## Finding the strain along a shortest lattice vector under uniaxial stress that gives WMoO6 (single layer) a wanted band gap

Using revTPSS in VASP, we look for the strain along a shortest lattice vector under uniaxial stress at which the band gap of WMoO6 (single layer) comes to 1.218 eV, with a tolerance of 0.010 eV. The calculations use crystal structures that we relax beforehand with PBE. Only the settings 0, +0.5, +1 and +1.5 % are open to us for calculations.

We begin with a run at 0 %, which gives 1.341 eV. I start at one end of the range, and the result is too high. This leaves settings on one side only. With +0.5 %, the value becomes 1.290 eV. We fit a straight line to the last two runs and find the target at roughly +1.21 %. Running at +1 %, the nearest available setting, gives 1.235 eV. Since the last step brings us closer without reaching the target, we go on to +1.5 %, which gives 1.187 eV. The search ends here without a setting that works. Between +1 % and +1.5 % the result crosses 1.218 eV, but both values fall outside the tolerance. Of the two, +1 % comes closest with 1.235 eV. A straight line between them hits the target at roughly +1.18 %.